The question is which share of P replaced by As brings the volume per atom of Cd2SiGeP4 (I-4) to 22.2 Å³, within 0.1 Å³. Runs with PBEsol in the unnamed plane-wave code are used to find it. Runs could be carried out at 0, 25, 50, 75 and 100 % and at no other setting.

Starting at 100 %, the calculation returns 24.3 Å³. The first run was made at an extreme setting. Its result was too high. This left only the settings on one side as candidates. The next choice was 75 %, which gave 23.6 Å³.

A straight line through the last two runs reaches the target at about 25 %. The nearest available setting is 25 %, which gives 22.2 Å³. This value is within the tolerance. The search ends after three runs.

For reference, the following table gathers the runs in their original order.

\begin{tabular}{lr}
\hline
share replaced (\%) & volume per atom (Å³) \\
\hline
100 & 24.3 \\
75 & 23.6 \\
25 & 22.2 \\
\hline
\end{tabular}